Tuning the mean nearest-neighbour distance of K2NbSbO6 (Amm2) by shear strain between [100] and [010]

The aim was to find the shear strain between [100] and [010] at which the mean nearest-neighbour distance of K2NbSbO6 (Amm2) came to 2.136 Å, within 0.001 Å. The runs used SevenNet-l3i5 in SevenNet 0.13.0. Only a fixed set of settings was available for the simulations: 0, +1.5, +3 and +4.5 %.

The initial run was made at 0 % and gave 2.147 Å. The first run had used the setting at one end of the range, and its value came out too high. That left only settings on one side, so the next run used +1.5 %, which gave 2.145 Å. The result moved toward the target without reaching it, so the search continued to +3 %, which gave 2.141 Å. A linear estimate from the last two runs put the target near +4.9 %, so the run was made at +4.5 %, the closest setting available. It gave 2.137 Å. This matched 2.136 Å closely enough, and the search was complete.